Target effective electron mass: a search among crystals of space group C2

This workflow searches 9 crystals of space group C2 for an effective electron mass of 0.520 mₑ, accepting results within 0.020 mₑ. Each candidate is calculated in turn with PBE in VASP 6.6.1. Each candidate's band gap has already been calculated. The values are summarised in the table below.

| candidate | band gap (eV) |
|---|---|
| Mg2SiSnN4 | 2.08 |
| YAlSi2O7 | 4.81 |
| LiAlSiGeO6 | 4.04 |
| Si2GeSn3N8 | 0.88 |
| Al2Ag2TeSe3 | 1.04 |
| Ag6TeSBr2 | 0.42 |
| Al2Ga3Sb5 | 0.33 |
| AlGaN2O8 | 4.20 |
| MgGeSn2N4 | 0.83 |

The search draws on a trend seen in earlier results for crystals of space group C2, where a larger band gap mostly comes with a larger effective electron mass. For the first candidate, Mg2SiSnN4, the result is 0.251 mₑ. The last result is short of the target, so the search moves to AlGaN2O8, which has a larger band gap (4.20 eV). It returns 0.641 mₑ. The last two results, joined by a straight line, indicate a band gap of around 3.54 eV. The closest candidate still available is LiAlSiGeO6 (4.04 eV). Its result is 0.472 mₑ. After three runs, the workflow stops without finding a suitable crystal. The rule that guided the search, taken together with the values obtained, places the required band gap between 4.04 eV and 4.20 eV. No untried candidate lies within that interval. The nearest value came from LiAlSiGeO6, with 0.472 mₑ.